## Exercise: screening crystals of space group P-3m1 for a chosen band gap

I look among 11 crystals of space group P-3m1 for one with a band gap of 0.9 eV, within 0.1 eV. Each candidate is calculated separately with PBEsol in ABINIT 10.8.3. Earlier calculations give the formation energy for each candidate, as listed here.

```
candidate,formation energy (eV/atom)
K3I2Cl,-1.7471
Rb2LiRhBr6,-1.3474
Sc2GaInO6,-2.5349
Al2GaInS6,-0.7360
Hf2SnO6,-2.8593
YAl5N6,-1.3311
ZnPb2Te3,-0.2643
Cs2PtSi2,-0.0121
HgPb2Te3,-0.2352
Hf3SnC2,0.1606
MgPb2SeS2,-0.7909
```

For crystals of space group P-3m1, a higher formation energy has mostly gone with a smaller band gap in earlier results, and this guides my choice.

1. The first candidate is Hf3SnC2, and its band gap comes out as 0.0 eV.
2. Since the value is too low, I move to Al2GaInS6, whose formation energy is lower at -0.7360 eV/atom. The result is 0.9 eV.

This is the crystal I was looking for, so the search ends after two runs.